This report tracks a search: we vary the pressure for Ge5Sn (P3m1) until its density reaches 5.41 g/cm³ within 0.02 g/cm³, calculating with PBE in GPAW. At present the workflow accepts just the settings 0, 1.5, 3 and 6 GPa.

The first result is 5.14 g/cm³, at 0 GPa. The result so far is too low. Since pressure raises the density, the search moves to 1.5 GPa, which gives 5.27 g/cm³.

By a linear estimate, the target lies at about 3.1 GPa. The run at 3 GPa, the nearest available setting, gives 5.40 g/cm³. This is within the tolerance, so the search ends.